Calculations with MACE-MPA-0 in MACE search 12 crystals that contain ruthenium for a bulk modulus of 194.25 GPa, within 6.00 GPa. One candidate is calculated at a time. For each candidate, the formation energy was calculated earlier. These values appear below.

\begin{tabular}{lrr}
\hline
candidate & structure & formation energy (eV/atom) \\
\hline
AlCuRu2 & Pmm2 & -0.0900 \\
AlRuBi2O6 & R3 & -1.6080 \\
Pd3PtRu2Si3 & Amm2 & -0.5510 \\
CoPtRuSi6 & I4mm & -0.4088 \\
Ti3Ru2 & I4/mmm & -0.6349 \\
ZrRuPb2O6 & Fm-3m & -1.8455 \\
Al7Cu4Ru & Pmmm & -0.1492 \\
MnFe2Ni7Ru2 & Pmmm & -0.0031 \\
Ru2SiSn & P2\_1 & -0.3006 \\
Co6RuW & P-6m2 & 0.0411 \\
CoRuB2 & P2\_1/m & -0.2355 \\
Co3NiPtRu5 & P4mm & 0.1721 \\
\hline
\end{tabular}

In crystals that contain ruthenium, the formation energy and the bulk modulus mostly rise together, as earlier results show. Those with a higher formation energy thus tend to have a higher bulk modulus. This guided the search.

The first candidate is CoRuB2. Its bulk modulus is 323.43 GPa.

This exceeds the target. AlRuBi2O6 is chosen next, since its formation energy of -1.6080 eV/atom is lower. The result is 106.70 GPa.

This falls short of the target. Ti3Ru2 is chosen next, since its formation energy of -0.6349 eV/atom is higher. The result is 192.37 GPa.

This crystal is the one sought. The search needed three runs in total.